Target: a mean nearest-neighbour distance of 1.988 Å, within 0.020 Å, among 14 crystals that contain vanadium. Each candidate is calculated in turn using MACE-MPA-0 in MACE 0.3.16.

The mean atomic mass of each candidate is already known and is listed below.

\begin{tabular}{lrr}
\hline
candidate & structure & mean atomic mass (u) \\
\hline
VCr & CsCl type & 51.47 \\
V3Fe3Co2 & P-4m2 & 54.78 \\
VWMoC & P3m1 & 85.69 \\
V2Co3Si4 & P-3m1 & 43.45 \\
NbVN2 & Pmmn & 42.97 \\
VMn3O8 & Pmmm & 28.65 \\
HfVC & Pnma & 80.48 \\
HfVO4 & Cmmm & 48.90 \\
V2FeW & Heusler & 85.39 \\
ZrHfTiVO8 & Pm & 41.38 \\
HfTiV2O8 & Immm & 38.02 \\
ZrV2N3 & P-3m1 & 39.19 \\
HfV4CN4 & R3m & 45.03 \\
TaVCo4 & F-43m & 77.94 \\
\hline
\end{tabular}

Among crystals that contain vanadium, a higher mean atomic mass has mostly gone with a larger mean nearest-neighbour distance in earlier results. The choice follows this.

Starting with VCr, the calculated mean nearest-neighbour distance is 2.530 Å.

Above target. Next is VMn3O8, whose mean atomic mass is lower, at 28.65 u. It returns 1.925 Å.

As the value is below the target, HfTiV2O8 is chosen next for its higher mean atomic mass of 38.02 u. It yields 1.980 Å.

This crystal is the one sought, and the search ends.